### Biaxial strain in the (001) plane as a control on the volume per atom of Co4NiPd3 (Amm2)

At which biaxial strain in the (001) plane does the volume per atom of Co4NiPd3 (Amm2) come to 12.550 Å³, within 0.020 Å³? Calculations with PET-OMat-S in UPET are used to answer this. Only the settings -3, -2, -1 and 0 % were available for the runs.

The search begins at 0 %, with a result of 12.694 Å³. It is known that stretching a crystal usually gives it more volume. With the current value too high, this points to −1 %, and the result there is 12.559 Å³. That result lies close enough to 12.550 Å³, so no further run is needed.